**Target band gap: a search over crystals of space group P-3m1 that contain chlorine**

Among 11 crystals of space group P-3m1 that contain chlorine, which reaches a band gap of 2.4 eV to within 0.1 eV? Calculations with GPAW at the PBEsol level, one crystal at a time, decide it.

Each candidate's volume per atom, from earlier calculations:

| candidate | volume per atom (Å³) |
|---|---|
| Na2CuCl3 | 19.463 |
| Sc3Si2Cl | 19.724 |
| Li2AuCl3 | 17.981 |
| Rb4TiPtCl12 | 26.995 |
| Na2InCl3 | 24.487 |
| RbAgCl2 | 26.154 |
| In2CuCl3 | 22.488 |
| Rb2ZnNiCl6 | 24.413 |
| CuAu2Cl3 | 18.166 |
| CsRbCl2 | 37.619 |
| CsAgCl2 | 28.068 |

Earlier results show that, for crystals of space group P-3m1 that contain chlorine, the band gap is mostly larger when the volume per atom is larger. This guides which candidate comes next.

First up is Sc3Si2Cl: 0.0 eV. Too low. Next is Rb4TiPtCl12, with the larger volume per atom of 26.995 Å³, giving 1.8 eV. The last two results, joined by a straight line, suggest a volume per atom of roughly 29.419 Å³. The remaining candidate nearest to it, CsAgCl2 at 28.068 Å³, yields 2.5 eV. The result is within tolerance, so this is the crystal sought, and the search ends after three runs.